Electron affinity of CdBr2 (R-3m) as a function of number of layers

Calculations with rev-vdW-DF2 in VASP 6.6.1 are used to find the number of layers at which CdBr2 (R-3m) has an electron affinity of 4.21 eV, within 0.02 eV. Runs are restricted to 1, 2, 3 and 5 layers.

The first run, at 5 layers, gives 4.63 eV. 2 layers was chosen next and gave 4.45 eV. It was selected because the first run, made at an extreme setting, gave a value that was too high, which leaves only the settings on one side. The direction of the last step was correct, though not sufficient. At 1 layer, further along, 4.22 eV is obtained. This lies within the tolerance of the target, and the search is stopped here.